The question addressed here is which of 15 crystals of three elements has a minimum direct gap of 1.58 eV, within 0.06 eV. The minimum direct gap is calculated with PBE in CP2K, one candidate at a time. The calculations were performed on structures relaxed beforehand with PBE+D3(BJ).

For all candidates, the mean atomic mass is available beforehand. The values are as follows.

```
candidate  structure  mean atomic mass (u)
TiSnI8            P2                   118
WMoTe4          C2/m                   132
WMoS4             Pm                    68
PtSn2S6        P-3m1                    69
WMoS4           C2/m                    68
Hf3SnO8        P-3m1                    65
ZrHf2S6        P-3m1                    71
ZrTiO4         P-3m1                    34
NbSbCl8         Cmmm                    50
ScTaCl8           P2                    51
ZrHf3S8         P2/m                    74
W2Se3S         P-6m2                   106
SnSeS           C2/m                    77
ZrHf3S8         C2/m                    74
WMoSe4          Pmmn                    99
```

The choice is guided by earlier results for crystals of three elements, in which those with a higher mean atomic mass mostly have a smaller minimum direct gap.

1. The search begins with ZrHf3S8 (C2/m), which gives 0.80 eV.
2. Since the value is too low, a candidate with a lower mean atomic mass follows, namely ZrTiO4 with 34 u. The calculation gives 2.40 eV.
3. A straight line through the last two results puts the target at a mean atomic mass of about 54 u. Of those left, ScTaCl8 comes nearest (51 u), and it gives 2.06 eV.
4. This is too high, so a crystal with a higher mean atomic mass is taken next: ZrHf2S6, whose mean atomic mass is 71 u. It gives 1.48 eV.
5. As the value falls short of the target, the next candidate is chosen with a lower mean atomic mass. This is WMoS4 (C2/m) (68 u), which yields 1.56 eV.

The result matches the target of 1.58 eV, so this is the crystal that was looked for.